**Identifying, among crystals of space group Pmn2_1, a crystal with a specified band gap**

The search covers 9 crystals of space group Pmn2_1, of which one with a band gap of 0.26 eV, to within 0.04 eV, is required. Each candidate is calculated individually with PBE in SIESTA.

Earlier calculations provide the mean nearest-neighbour distance for every candidate, as given in the following table.

```
candidate   mean nearest-neighbour distance (Å)
PdPtGe2                                  2.5271
Li3PO4                                   1.7172
CoIrSi2                                  2.3388
NiPtSi2                                  2.3709
CdCu2SiSe4                               2.4053
InAlN2                                   1.9698
GaInP2                                   2.4443
GaInN2                                   2.0253
CoAgGe2                                  2.4668
```

The choice is guided by a trend in earlier results for crystals of space group Pmn2_1: those with a larger mean nearest-neighbour distance mostly show a smaller band gap.

CoIrSi2 is calculated first and gives 0.00 eV.

Being too low, this value points to a crystal with a smaller mean nearest-neighbour distance. GaInN2, with 2.0253 Å, is calculated next and gives 0.28 eV.

This identifies the crystal sought, and the search concludes after two runs.